Volume per atom of TiSiC2 (P3m1) as a function of biaxial strain in the (0001) plane

This section finds, by r2SCAN+rVV10 calculations in VASP, the biaxial strain in the (0001) plane at which the volume per atom of TiSiC2 (P3m1) comes within 0.010 Å³ of 11.768 Å³. Calculations are available only at -0.75, 0, +0.75 and +1.5 %.

The first run, at 0 %, gives 11.625 Å³.

It is known that stretching a crystal usually gives it more volume. As the value so far is too low, the search continued with +0.75 %. The result was 11.695 Å³.

The straight line through the previous two results meets the target at roughly +1.53 %, so the next run is at +1.5 %, the closest setting available. It gives 11.766 Å³.

The deviation from the target 11.768 Å³ is within the tolerance, so the search stops here.